### Determination of the biaxial strain in the (110) plane at which ZnO2 (Pa-3) attains a target volume per atom

It was to be determined at which biaxial strain in the (110) plane the volume per atom of ZnO2 (Pa-3) comes to 10.04 Å³ within 0.01 Å³. Calculations were performed with UPET 0.3.1 at the PET-OMat-S+D3(BJ) level. Runs are available at -0.5, 0, +0.5 and +1 % only.

The starting point was 0 %, for which 9.94 Å³ was found. A value that is too low has been obtained up to this point. Since stretching a crystal usually gives it more volume, the setting +0.5 % is selected next, and the result is 9.99 Å³. A linear estimate from the two most recent runs gives about +1.00 %. Since +1 % is the nearest available setting, it was used. The result was 10.04 Å³. The target of 10.04 Å³ is thus met within the tolerance, and the search is ended after three runs.